Setting the band gap of BiSBr (Pnma) by varying the strain along [010] under uniaxial stress

We ask at which strain along [010] under uniaxial stress the band gap of BiSBr (Pnma) reaches 2.185 eV, within 0.009 eV. We answer this with r2SCAN+D3(BJ) calculations in VASP. Calculations are available only at 0, +1.2, +2.4 and +3.6 %.

The first run, at 0 %, gives 2.305 eV. Starting from the end of the range gives a value that exceeds the target. All remaining settings lie on one side. The next choice is +1.2 %, giving 2.247 eV. A straight line through the last two runs reaches the target near +2.5 %. The nearest available setting is +2.4 %. It gives 2.189 eV. This is within the tolerance, so no further run is needed.